## Searching crystals with the antifluorite structure for a wanted longitudinal speed of sound

I am searching 13 crystals with the antifluorite structure for a longitudinal speed of sound of 2.9 km/s, within 0.1 km/s, calculating one candidate at a time with SevenNet-0 in SevenNet.

I list the known mean atomic mass of every candidate here:

| candidate | mean atomic mass (u) |
|---|---|
| In2Cd | 114.02 |
| Be2Ge | 30.22 |
| Pd2Si | 80.31 |
| Cu2Ge | 66.57 |
| Ga2Au | 112.14 |
| Co2P | 49.61 |
| Mg2Si | 25.56 |
| Mg2Ge | 40.41 |
| Mg2Sb | 56.79 |
| Fe2Ni | 56.79 |
| In2Au | 142.20 |
| Al2Pt | 83.01 |
| K2O | 31.40 |

Among crystals with the antifluorite structure, a higher mean atomic mass has mostly gone with a lower longitudinal speed of sound in earlier results, so I let that guide the choice.

First run: Al2Pt, with a longitudinal speed of sound of 4.5 km/s. That is too high, so next is a crystal with a higher mean atomic mass: In2Cd, at 114.02 u. It gives 2.6 km/s. The linear estimate from the last two results is a mean atomic mass of about 109.12 u. The closest remaining candidate is Ga2Au, at 112.14 u, which gives 2.8 km/s. Good enough: this crystal meets the target, and it took three runs.